**Locating the pressure at which CF4 (C2/c) attains a required minimum direct gap**

The aim here is to find the pressure for which CF4 (C2/c) has a minimum direct gap of 9.112 eV, to within 0.030 eV. Calculations were carried out with VASP at the LDA level. Prior to these calculations, the geometries were optimised with HSE06+D3. Runs are available at 0, 1, 2 and 3 GPa and at no other settings.

At 1 GPa, the calculated value is 9.317 eV. The value is too high. A further run at 3 GPa was needed to determine the direction of the trend, and gives 9.626 eV.

From the last two runs, a linear estimate puts the target at approximately -0.3 GPa. At 0 GPa, the closest available setting, the value is 9.110 eV. With the target of 9.112 eV now matched within the tolerance, the search ends after three runs.